This example shows how to search for the pressure that brings the lattice parameter a of SrTi2PbO6 (P4/mmm) to 3.8958 Å, within 0.0040 Å. Each run is an r2SCAN calculation in VASP 6.6.1. You cannot pick any setting you like, though. A run can be carried out at 0, 3, 6, 9 and 12 GPa only.

Our first calculation is at 0 GPa. The result is 3.9254 Å.

At the moment the value is too high. It helps to recall that pressure usually shortens the lattice parameters. Following this, we choose 6 GPa, and the result is 3.8870 Å.

Since the target falls between the values at 0 GPa and 6 GPa, the next run is at 3 GPa, in between. This gives 3.9055 Å.

The settings 3 GPa and 6 GPa are neighbours, and the target of 3.8958 Å lies between their results, but neither result is within the tolerance. The closest is 6 GPa, with 3.8870 Å. A straight line between the two results would reach the target at about 4.6 GPa.